Looking for the pressure that puts the volume per atom of WSi2 (I4/mmm) at 13.7 Å³ to within 0.1 Å³, using optB88-vdW calculations in SIESTA 5.4.2. The available settings are limited to 0, 5, 10, 15 and 20 GPa, and the answer must be sought among these.

At 0 GPa the first run comes out at 14.0 Å³. 10 GPa is the next setting to try, since the current value is too high and pressure lowers the volume per atom. It comes out at 13.4 Å³. A straight line through the last two runs hits the target at about 5.0 GPa. The nearest available setting is 5 GPa, which gives 13.7 Å³. This falls within the tolerance of the target, and the search ends after three runs.